The band gap of Cs6Cl4O (R-3c) is to be brought to 1.79 eV, with a tolerance of 0.01 eV, by varying the biaxial strain in the (0001) plane. All values are obtained from PBE calculations in CP2K 2026.2. The settings at which a calculation may be performed are restricted to -2, -1, 0, +1 and +2 %.

At 0 %, the calculation yields 1.74 eV.

A value below the target is obtained, and a second point is needed to see the trend. At +1 %, the result is 1.70 eV.

A straight line through the last two runs reaches the target at about -1.2 %. The nearest available setting is -1 %, which gives 1.78 eV.

This value is accepted, as it lies within the tolerance of the target.